Task: find the share of Al replaced by Sn at which Al4CuPt3 (R3) has a distance to the site's neighbours of 2.695 Å (tolerance 0.006 Å). Method: PET-OMAD-S, in UPET. Runs can be made only at 0, 6.25, 12.5 and 25 %.

First result, at 0 %, is 2.597 Å. Since the first run already sat at an end of the range and came out too low, every remaining candidate lies on one side of it. Next: 12.5 %. Result: 2.715 Å. Target bracketed by 0 % and 12.5 %. Next: 6.25 %, giving 2.699 Å. This is within the tolerance, and the search ends.